The aim is to find the biaxial strain in the (001) plane that brings the volume per atom of Al2Pt (antifluorite) to 17.29 Å³, within 0.03 Å³. Each run is a PBE calculation in VASP 6.6.1. For reference, the available settings are -2, -1, 0, +1 and +2 %, and no others.

Starting at 0 %, the calculation gives 17.51 Å³.

The value so far is too high. Since stretching a crystal usually gives it more volume, the next run moves to -1 %, which gives 17.38 Å³.

A straight line through the last two runs reaches the target at about -1.7 %. The nearest available setting is -2 %, which gives 17.27 Å³.

This falls within the tolerance, so the search is complete.